Which of 14 films with (0001) faces has a work function of 3.793 eV, within 0.070 eV? Work function is calculated for one candidate at a time with PBE in Quantum ESPRESSO.

Table: mean nearest-neighbour distance per candidate, from earlier calculations.

| candidate | crystal structure | film | mean nearest-neighbour distance (Å) |
|---|---|---|---|
| FeCo2(0001) | CdI2 type | 12.3 Å | 2.49 |
| La(0001) | P6_3/mmc | 6.1 Å | 3.56 |
| Ag2Au(0001) | CdI2 type | 14.5 Å | 2.92 |
| Cu3Sn(0001) | P6_3/mmc | 8.6 Å | 2.64 |
| NbSi2(0001) | P6_422 | 4.4 Å | 2.59 |
| In2Ag(0001) | – | 7 Å, In at the surface | 2.92 |
| Sc2Hf3Ta3(0001) | – | 10 Å, Ta at the surface | 2.88 |
| Nb3Te4(0001) | P6_3/m | 9.1 Å | 2.76 |
| Ge4Cl(0001) | – | 13 Å, H-capped, Cl at the surface | 2.36 |
| HfSn2(0001) | P6_222 | 7.7 Å | 3.00 |
| Cu2Pd(0001) | – | 13 Å, Pd at the surface | 2.57 |
| Li2AgBi(0001) | – | 8 Å, Ag at the surface | 2.67 |
| Mg3Ni2O5(0001) | – | 11 Å, Ni at the surface | 2.03 |
| WSn2(0001) | P6_222 | 12.5 Å | 2.80 |

The choice of the next candidate follows a trend seen in earlier results for films with (0001) faces: a larger mean nearest-neighbour distance mostly comes with a smaller work function.

The first candidate is In2Ag(0001). Its work function is 3.649 eV. The value is too low. Sc2Hf3Ta3(0001), whose mean nearest-neighbour distance is smaller at 2.88 Å, is calculated next and gives 3.782 eV. This is the crystal being searched for, and the search ends.